**The mean nearest-neighbour distance of ZnCdSeS (P3m1) as the biaxial strain in the (0001) plane is varied**

The aim was a mean nearest-neighbour distance of 2.4491 Å for ZnCdSeS (P3m1), within 0.0010 Å, by varying the biaxial strain in the (0001) plane. Calculations used Stillinger-Weber in LAMMPS. Only -2.25, -1.5, -0.75 and 0 % are available as settings for the runs.

A first calculation at 0 % yields 2.4654 Å.

It is known that stretching a crystal usually moves its atoms apart. The result so far was too high, so the next setting was -1.5 %. This gave 2.4496 Å. The result is close enough to 2.4491 Å, so no further runs were needed.